# Step by step: matching a target band gap among crystals of space group R32

Among 11 crystals of space group R32, we look for one whose band gap comes to 1.16 eV, allowing 0.20 eV either way. We calculate the band gap with PBE in CP2K, one crystal at a time. The table below lists the mean atomic mass of each candidate, which is already known:

```
candidate,mean atomic mass (u)
GeO2,34.9
BaAl2SnO6,40.6
BaSc2SnO6,44.2
LuYAl2O6,41.4
LaSc3B4O12,25.5
MgHfAl2O6,35.3
MgSiO3,20.1
SiPbO3,56.7
SnPbO3,74.8
AlInSe3,75.7
KLiNb2O6,32.8
```

Earlier calculations on crystals of space group R32 show a trend that guides our choice: crystals of this kind with a higher mean atomic mass mostly have a smaller band gap.

The first candidate is MgSiO3. Its band gap comes out as 4.72 eV. To bring the value down, a crystal with a higher mean atomic mass is needed. SiPbO3, with a mean atomic mass of 56.7 u, gives 0.78 eV. Too low, so next comes BaSc2SnO6 with a lower mean atomic mass of 44.2 u, giving 1.28 eV. This falls within the tolerance, so the search is complete after three runs, and this crystal is our answer.